The task is to find, among 10 crystals that contain scandium, one whose basal-plane thermal expansion coefficient at 300 K equals 5.6 ×10⁻⁶/K within 0.2 ×10⁻⁶/K. Calculations with PBEsol in Quantum ESPRESSO are done one candidate at a time. We begin with known results. Earlier calculations provide the formation energy of each candidate, as listed below.

| candidate | formation energy (eV/atom) |
|---|---|
| CuScO2 (R-3m) | -2.429 |
| YScP2O8 (I-4m2) | -3.063 |
| RbScSe2 (R-3m) | -1.608 |
| YScInN3 (P3m1) | -1.245 |
| ScAlInN3 (P3m1) | -1.009 |
| ScAu2 (I4/mmm) | -0.849 |
| ScIn2N3 (P-3m1) | -0.599 |
| ScPO4 (I4_1/amd) | -3.017 |
| ScAuO2 (P6_3/mmc) | -2.273 |
| Sc2GaN3 (P-3m1) | -1.439 |

Earlier results for crystals that contain scandium show a pattern. Those with a higher formation energy mostly have a larger basal-plane thermal expansion coefficient at 300 K. This guides the choice of candidates.

A first calculation, for YScInN3, gives a basal-plane thermal expansion coefficient at 300 K of 9.0 ×10⁻⁶/K. Too high. We move to a lower formation energy and select CuScO2, with -2.429 eV/atom. There the value is 5.6 ×10⁻⁶/K. With this result the target is met. The search ends here.